### Selecting one of the crystals of space group P6_3/mmc that contain arsenic by elastic constant C44

Among 12 crystals of space group P6_3/mmc that contain arsenic, I searched for one with an elastic constant C44 within 0.90 GPa of 7.35 GPa, calculating the candidates one at a time with PET-MAD-S 1.6 in UPET. The following table shows, for every candidate, the formation energy known from earlier calculations.

| candidate | formation energy (eV/atom) |
|---|---|
| Hf2AsP | −1.348 |
| BaAgAs | −0.957 |
| K2InAs | −0.296 |
| BeInAs | −0.012 |
| K2LiAs | −0.563 |
| NaAuAs | −0.372 |
| NaCuAs | −0.306 |
| CaInAs | −0.483 |
| LiBeAs | −0.544 |
| K2AgAs | −0.374 |
| NaAgAs | −0.207 |
| K2HgAs | −0.370 |

For crystals of space group P6_3/mmc that contain arsenic, earlier results indicate that a higher formation energy mostly goes with a smaller value of elastic constant C44, and I chose the candidates with this in mind. I started with K2LiAs, which gives 13.91 GPa. Too high, so I looked for a higher formation energy and took CaInAs (−0.483 eV/atom). The result is 13.52 GPa. That is too high, so I turned next to a crystal with a higher formation energy: NaAuAs, whose formation energy is −0.372 eV/atom. It gives 7.52 GPa. I therefore take this crystal as the answer to the search, after three runs in total.